## Which pressure gives HgCdTe2 (P-4m2) the wanted density

The target is a density of 7.293 g/cm³ for HgCdTe2 (P-4m2), with a tolerance of 0.030 g/cm³. The setting varied is pressure. Each run is a PBEsol calculation in VASP. The choice of setting is limited to 0, 1, 2, 3 and 4 GPa.

At 0 GPa, the first result is 6.853 g/cm³.
The value so far is too low. It is known that pressure raises the density. The next setting is therefore 2 GPa. It gives 7.155 g/cm³.
A straight line through the last two runs reaches the target at about 2.9 GPa. The nearest available setting is 3 GPa. It gives 7.292 g/cm³.
The search ends here, after three runs. The result is within the tolerance.